**Tuning the mean nearest-neighbour distance of YNbO4 (Cmmm) by adjusting the pressure**

Which pressure gives YNbO4 (Cmmm) a mean nearest-neighbour distance of 2.020 Å, within 0.001 Å? To find out, we ran PBE calculations in Quantum ESPRESSO at several settings. We were able to run the calculations at 0, 2.5, 5 and 7.5 GPa, and at no other settings.

Starting at 0 GPa, we obtain 2.034 Å.

Because pressure usually brings the atoms closer together, a result that is too high tells us which side of the range to try next. We therefore choose 5 GPa and obtain 2.020 Å.

The result is close enough to the target of 2.020 Å, and the search stops after two runs.